### Share of Zr replaced by Hf that gives ZrN (rock salt) the wanted longitudinal speed of sound

At which share of Zr replaced by Hf does the longitudinal speed of sound of ZrN (rock salt) come to 7.4 km/s? The answer is found by calculations with PBEsol in VASP. A deviation of up to 0.1 km/s is accepted. Only the settings 0, 25, 50, 75 and 100 % are available for runs.

The starting setting is 100 %. The calculated value there is 6.1 km/s. With 75 %, the second run gives 6.4 km/s. It is chosen because the first run, made at the end of the range, gave a value that is too low. Only one side of the range was left to search. The value approached the target but did not reach it. The setting is moved further, to 25 %. There the value is 7.4 km/s. The target of 7.4 km/s is reached within the tolerance. The search stops after three runs.